One at a time, candidates from 10 crystals that contain yttrium are calculated with HSE06 in the unnamed code, until one shows an effective electron mass of 0.307 mₑ within 0.020 mₑ.

Earlier calculations provide the minimum direct gap for all candidates, shown in the table.

| candidate | minimum direct gap (eV) |
|---|---|
| YAlCO (P6_3mc) | 3.1 |
| YScO3 (Pmn2_1) | 3.8 |
| YBiSeO2 (Cmcm) | 2.8 |
| Y2Sc2InN5 (C2/m) | 2.2 |
| YGaO3 (R-3c) | 5.9 |
| Y2TaN3O (Immm) | 1.2 |
| YInCO (P6_3mc) | 2.0 |
| YGaCO (P6_3mc) | 3.5 |
| YScCO (P6_3mc) | 2.2 |
| YTaO4 (Cmc2_1) | 5.5 |

Among crystals that contain yttrium, a larger minimum direct gap has mostly gone with a larger effective electron mass in earlier results, and the search uses this as a guide.

1. For the first candidate, YGaO3, the result is 0.494 mₑ.
2. Since the value is too high, the search turns to a smaller minimum direct gap, choosing YTaO4 (5.5 eV). It gives 1.575 mₑ.
3. The result for YTaO4 moved away from the target, against the rule of thumb, so the minimum direct gap is not all that counts. The search continues. To bring the value down, a crystal with a smaller minimum direct gap is chosen: Y2TaN3O, at 1.2 eV. It gives 0.257 mₑ.
4. The result is below the target. The next candidate, YInCO, has a larger minimum direct gap of 2.0 eV and gives 0.298 mₑ.

Since the value is within the tolerance, this crystal is the answer, and no further crystals need to be checked.